One candidate at a time, the formation energy is calculated with PBEsol in the unnamed code until one of 14 crystals that contain lutetium gives -0.7589 eV/atom within 0.1000 eV/atom.

The table gives the known mean atomic mass of each candidate.

| candidate | structure | mean atomic mass (u) |
|---|---|---|
| LuNbO4 | P2/c | 55.31 |
| Lu3MgO | Pm-3m | 113.04 |
| LuCoRh | Imma | 112.27 |
| LuAl3 | Cu3Au type | 63.98 |
| LuSe | zinc blende | 126.97 |
| LuAuSn | P6_3mc | 163.55 |
| LuGaO3 | R-3c | 58.54 |
| LaLuSe3 | Pnma | 110.16 |
| La2LuScO6 | Pm | 59.37 |
| Lu3InN4 | I4/mmm | 86.97 |
| LuAuO2 | P6_3/mmc | 100.98 |
| Lu3YNi4Sb4 | P-43m | 111.30 |
| LuAl2GaO6 | R3 | 39.47 |
| Lu3Si5N9O | Pbcm | 44.86 |

Guide for the search: in crystals that contain lutetium, earlier results pair a higher mean atomic mass mostly with a higher formation energy.

Starting with LuAuO2, the formation energy comes out as -2.2243 eV/atom. Being below the target, this result points to a crystal with a higher mean atomic mass. LuAuSn, whose mean atomic mass is 163.55 u, gives -0.7897 eV/atom. The target was -0.7589 eV/atom, and this crystal meets it. Search stopped after two runs.